# Adjusting share of Si replaced by Ge to reach a target bulk modulus for Si (diamond)

Calculations with PET-MAD-S 1.6 in UPET 0.3.1 are used to find the share of Si replaced by Ge that gives Si (diamond) a bulk modulus of 70.86 GPa, with a tolerance of 1.00 GPa. Runs are available at 0, 25, 50, 75 and 100 % and at no intermediate or further settings.

The run at 50 % is the first and gives 77.97 GPa. The value is above the target, and the direction of change is not yet known, so a second run is done at 25 %, giving 82.85 GPa.

From the last two runs, a linear estimate gives roughly 86 %. The next run is therefore at 75 %, the nearest possible setting, and gives 70.60 GPa. This meets the target within the tolerance. The search stops here, with three runs made in total.